Mean nearest-neighbour distance as a selection criterion for crystals that contain platinum

This section describes a search among 11 crystals that contain platinum for one whose mean nearest-neighbour distance equals 2.72 Å, within 0.02 Å. Each candidate is calculated individually with PET-OMat-S in UPET.

For all candidates, the mean atomic mass is available in advance. The values are as follows.

\begin{tabular}{lrr}
\hline
candidate & structure & mean atomic mass (u) \\
\hline
PtSb & NiAs type & 158.42 \\
ScTaFe3Pt3 & P-4m2 & 122.34 \\
Mn3FeNi3Pt & P-4m2 & 73.98 \\
CoNi2PtGe4 & Pm & 82.74 \\
ZrNiPt2Si4 & Pm & 81.55 \\
MnCoNiPt & P4/mmm & 91.91 \\
PtRhPb4 & I422 & 187.80 \\
CoPtSi2 & Pmm2 & 77.55 \\
Ni3Pt3Sn2 & P-4m2 & 124.84 \\
PtH & rock salt & 98.04 \\
In2Hg3Pt3 & Pm & 177.08 \\
\hline
\end{tabular}

The selection of candidates is guided by earlier results for crystals that contain platinum, in which a higher mean atomic mass mostly goes with a larger mean nearest-neighbour distance. The first candidate is PtRhPb4, whose mean nearest-neighbour distance comes out as 2.98 Å. As the result is too high, a candidate with a lower mean atomic mass is taken next. For PtSb (158.42 u), the calculation gives 2.80 Å. The target has been exceeded, which calls for a lower mean atomic mass. The next candidate is Ni3Pt3Sn2, with 124.84 u, and the result is 2.73 Å. With this result the search is complete after three runs. The crystal matches 2.72 Å within the tolerance.